## Finding the thickness of a film with (100) faces that gives TaNbP2 (Imm2) a wanted mean nearest-neighbour distance

Using PBEsol in the unnamed code, we calculate the mean nearest-neighbour distance of TaNbP2 (Imm2) at several values of the thickness of a film with (100) faces until it reaches 2.4644 Å, within 0.0010 Å. Here the available settings are 5, 6.6, 8.3 and 9.9 Å, and results exist for no others.

The search opens with a run at 8.3 Å, which gives 2.4585 Å. That lies below the target. To learn which way to move, we add a run at 5 Å, which gives 2.4414 Å. This moved away from the target, so we turn round and try 9.9 Å, on the other side, obtaining 2.4650 Å. With this result inside the tolerance, the search is finished.